There are 12 crystals that contain neodymium to choose from. We want one whose mean nearest-neighbour distance is 2.569 Å, within 0.020 Å, and we calculate one candidate at a time with CHGNet 0.3.0 in the chgnet package. The mean atomic mass is already known for every candidate. It is listed below.

| candidate | mean atomic mass (u) |
|---|---|
| NdRh2Si2 (I4/mmm) | 81.25 |
| Ba2NdSbO6 (R-3) | 63.67 |
| Nd2NiO4 (I4/mmm) | 58.74 |
| NdRh3B (Pm-3m) | 92.76 |
| Nd2CuO4 (I4/mmm) | 59.43 |
| LiNdSO (P4/nmm) | 49.81 |
| LaNd3Zr4O14 (R-3m) | 52.75 |
| NdFeNi4 (P-6m2) | 72.48 |
| NdOF (R-3m) | 59.75 |
| Nd2FeO4 (I4/mmm) | 58.33 |
| NdS (rock salt) | 88.15 |
| Nd2CoO4 (I4/mmm) | 58.77 |

We can make use of earlier results for crystals that contain neodymium. In those, the mean atomic mass and the mean nearest-neighbour distance mostly rise together, so a higher mean atomic mass points to a larger mean nearest-neighbour distance.

1. We begin with Nd2NiO4. Its mean nearest-neighbour distance comes out as 2.115 Å.
2. The value is below the target. We therefore choose NdS, which has a higher mean atomic mass of 88.15 u, and obtain 2.876 Å.
3. Drawing a straight line through the last two results, we expect the target near a mean atomic mass of 76.29 u. The closest remaining candidate is NdFeNi4 at 72.48 u, and it gives 2.519 Å.
4. We are below the target, so the next crystal should have a higher mean atomic mass. NdRh2Si2 fits, with 81.25 u, and gives 2.576 Å.

The result lies within the tolerance, so we have found the crystal we wanted after four runs.